Which of 10 crystals of the CsCl type has a shear modulus of 88.97 GPa, within 4.00 GPa? The shear modulus is calculated for one candidate at a time with PBEsol in VASP 6.6.1. For each candidate, the volume per atom from earlier calculations is as follows.

```
candidate  volume per atom (Å³)
CsCl                     33.737
MnCo                     11.072
CsBr                     38.295
ScPd                     17.431
CuIr                     12.718
NaPb                     27.073
ZnIr                     13.436
CsI                      45.950
LuPd                     19.515
FeSi                     10.205
```

The choice is guided by earlier results for crystals of the CsCl type, in which the shear modulus is mostly lower where the volume per atom is larger.

The first calculation, of NaPb, yields 9.35 GPa. To raise the result, FeSi, with a smaller volume per atom of 10.205 Å³, is calculated next: 123.69 GPa. From the last two results, a linear estimate gives a volume per atom of about 15.327 Å³. The closest candidate left is ZnIr (13.436 Å³), which gives 88.12 GPa. The target is reached with ZnIr, at 88.12 GPa, after three runs.